# Memo: maximum atomic spin moment requirement and candidate selection among crystals of space group Im-3m

To find which of 11 crystals of space group Im-3m reaches a maximum atomic spin moment of 1.87 μB (within 0.20 μB), candidates were run one by one with PBE+U in VASP 6.6.1.

Below are the candidates with their volume per atom, obtained in earlier calculations.

```
candidate    volume per atom (Å³)
Gd4Ru7Ge6                    17.6
Mn3AsF12                     16.1
Mn3BiF12                     17.0
Gd3Ga2Au6                    21.9
Mn3NF12                      14.0
Cr3AsF12                     15.3
Gd3Al2Au6                    22.1
Eu4Ir7As6                    18.6
Na4ZnNi3F12                  12.8
Mn3SbF12                     16.9
Mn3PF12                      15.7
```

Guided by earlier results for crystals of space group Im-3m, where a larger volume per atom mostly came with a larger maximum atomic spin moment, the search picks candidates accordingly.

Run 1: Mn3BiF12, with 3.94 μB.

The value is above target. A smaller volume per atom should help, so Mn3NF12 (volume per atom 14.0 Å³) was run next and gives 3.92 μB.

Next, Na4ZnNi3F12, picked for its smaller volume per atom of 12.8 Å³ because the last value was too high. It returns 1.84 μB.

Target of 1.87 μB met. This crystal is the one the search was after.